### VFeO3 (R3c): biaxial strain in the (0001) plane required for a given volume per atom

This report covers a search for the biaxial strain in the (0001) plane that gives VFeO3 (R3c) a volume per atom of 10.2 Å³ within 0.1 Å³, based on SevenNet-l3i5 calculations in SevenNet. Calculations are restricted to the settings -3, -1.5, 0, +1.5 and +3 %.

At +3 %, the first calculation yields 10.7 Å³.

Status: the value is too high. It is known that stretching a crystal usually gives it more volume. Setting 0 % lies on the side this indicates, and its result is 10.5 Å³.

By a linear estimate the target lies at about -4.5 %. The nearest setting, -3 %, is run next and gives 10.2 Å³.

This is within tolerance of the target, and the search ends.